# Setting the pressure to reach a chosen Debye temperature in C (diamond)

For C (diamond), we search for the pressure that brings the Debye temperature to 2231.67 K. A result within 2.00 K counts as a match. The method is PBE, and the program is Quantum ESPRESSO. Only the following settings are possible for the runs: 0, 4, 8 and 12 GPa.

The first run is at 0 GPa. It gives 2215.51 K.

The search started at one end of the range, and the result was too low. That leaves only the settings on one side. I chose 4 GPa for the next run. The result was 2231.22 K.

This is within the tolerance, and the search is finished.